Finding the share of S replaced by Te that gives HfSO5 (Pnma) a chosen band gap

What share of S replaced by Te gives HfSO5 (Pnma) a band gap of 3.958 eV, within 0.100 eV? LDA calculations in GPAW provide the answer. All structures had first been relaxed, using PBE. Calculations are available only at 0, 25, 50, 75 and 100 %.

A first run at 50 % yields 1.550 eV. A second run is needed to find the direction, as the value is too low. At 25 % it gives 1.672 eV. Since the last step fell short, the search moves on to 0 %, which gives 3.898 eV. This meets the target of 3.958 eV within the tolerance after three runs.

All runs described above are collected here in order.

| share replaced (%) | band gap (eV) |
|---|---|
| 50 | 1.550 |
| 25 | 1.672 |
| 0 | 3.898 |